The aim is to find the pressure at which the lattice parameter a of TaNbN2 (Cm) equals 12.7439 Å to within 0.0070 Å. I use MACE-MPA-0 calculations carried out with MACE 0.3.16. The settings available to me were 0, 3, 6 and 12 GPa, and I have no results in between.

I start at 0 GPa and obtain 12.8158 Å. At this point my result was too high. It is known that pressure usually shortens the lattice parameters, so the next setting I chose was 6 GPa, and it yielded 12.7272 Å. Because the target falls between the values at 0 GPa and 6 GPa, the next run is at 3 GPa. The result is 12.7636 Å. Neither 3 GPa nor 6 GPa reaches 12.7439 Å within the tolerance, although these neighbouring settings enclose it. I therefore report 6 GPa, whose result of 12.7272 Å is the closest. From a linear interpolation between the two results, the target would be met at about 4.6 GPa.

For completeness, I list every run in the sequence in which it was carried out.

```json
[
  {"pressure (GPa)": 0, "a (Å)": 12.8158},
  {"pressure (GPa)": 6, "a (Å)": 12.7272},
  {"pressure (GPa)": 3, "a (Å)": 12.7636}
]
```